The aim is to find, among 8 crystals that contain tin, one with a volume per atom of 12.3 Å³, within 0.6 Å³. Candidates are calculated one after the other with SCAN in VASP 6.6.1. The mean atomic mass of every candidate is already known and is listed below.

```
candidate                  mean atomic mass (u)
GeSn2Te2Se (P-3m1)                       107.37
MgSnO3 (cubic perovskite)                 38.20
Si3Sn2C (P3m1)                            55.61
Sr2TiSnO6 (Fm-3m)                         43.78
ScNi2Sn (Heusler)                         70.26
Hf2SnC (P6_3/mmc)                        121.93
SnC (zinc blende)                         65.36
CsSnI3 (cubic perovskite)                126.46
```

Previous results on crystals that contain tin indicate that the volume per atom is mostly larger when the mean atomic mass is higher. This trend directs the search.

First, CsSnI3 is calculated. Result: 48.2 Å³.

This is too high, so the next candidate has a lower mean atomic mass: MgSnO3, with 38.20 u. It gives 12.6 Å³.

This matches 12.3 Å³ within the tolerance. The search ends here.